**On the maximum gap near the Fermi level of boron-doped crystals and the choice of a crystal with a set value**

The question is which of 10 boron-doped crystals has a maximum gap near the Fermi level of 5.480 eV, within 0.100 eV. The maximum gap near the Fermi level is calculated with LDA in VASP, one candidate at a time.

The table below lists the candidates together with their distance to the site's neighbours, taken from earlier calculations.

| candidate | crystal structure | defect | mean distance to neighbours (Å) |
|---|---|---|---|
| C | I4/mmm | B-doped, cell of 32 atoms | 1.590 |
| Si3SnO8 | C2/m | B-doped, cell of 36 atoms | 1.842 |
| La2Si3O9 | P6_3/m | B-doped, cell of 28 atoms | 1.461 |
| SnSiO4 | Pc | B-doped, cell of 24 atoms | 1.470 |
| Zn4Si3GeN8 | P-4 | B-doped, cell of 32 atoms | 1.625 |
| SiC | R3m | B-doped, cell of 40 atoms | 1.937 |
| IrSbS | Pmn2_1 | B-doped, cell of 24 atoms | 2.384 |
| SiO2 | P4_12_12 | B-doped, cell of 24 atoms | 1.446 |
| Si4SnC5 | R3m | B-doped, cell of 40 atoms | 1.947 |
| Si3GeO8 | C2/m | B-doped, cell of 36 atoms | 1.913 |

Earlier results for boron-doped crystals show that those with a larger distance to the site's neighbours mostly have a smaller maximum gap near the Fermi level, and this trend guided the choice. The search begins with B-doped Si3SnO8, which gives 3.447 eV. Too low a value calls for a smaller distance to the site's neighbours, so B-doped SnSiO4, with 1.470 Å, follows and gives 1.409 eV. The value for B-doped SnSiO4 departs from the expected trend, and the distance to the site's neighbours is therefore not all that counts. Since the value falls short of the target, the next candidate is B-doped SiO2, whose distance to the site's neighbours is smaller at 1.446 Å. Its result is 5.429 eV. This crystal is therefore the one that was sought, and the search ended there.